Among 13 crystals of space group R-3m we look for a crystal whose formation energy is -2.238 eV/atom to within 0.090 eV/atom. Each candidate is calculated separately with MACE-MPA-0, using MACE 0.3.16.

For each candidate, the table lists the mean nearest-neighbour distance obtained in earlier calculations.

| candidate | mean nearest-neighbour distance (Å) |
|---|---|
| Rb2Sn2O3 | 2.3963 |
| HfTaC2 | 2.2600 |
| Sc3S2 | 2.5816 |
| Rh3Pb2Te2 | 2.7301 |
| ZnPb6Se7 | 3.0295 |
| Si4Ge | 2.3733 |
| LaNd3Zr4O14 | 2.1803 |
| Hf5CO4 | 2.2511 |
| AlInP2 | 2.5993 |
| Cr7W6 | 2.5299 |
| TaV | 2.7400 |
| TiNbC2 | 2.1989 |
| Pt4B | 2.2648 |

Among crystals of space group R-3m, earlier results show a common trend: the larger the mean nearest-neighbour distance, the higher the formation energy, in most cases. This trend directs the search.

The search begins with Rb2Sn2O3, and the result is -1.547 eV/atom. The value is too high. Moving to a smaller mean nearest-neighbour distance, we calculate Hf5CO4, whose mean nearest-neighbour distance is 2.2511 Å, and obtain -2.177 eV/atom. This matches the target of -2.238 eV/atom within the tolerance. The crystal sought has been found.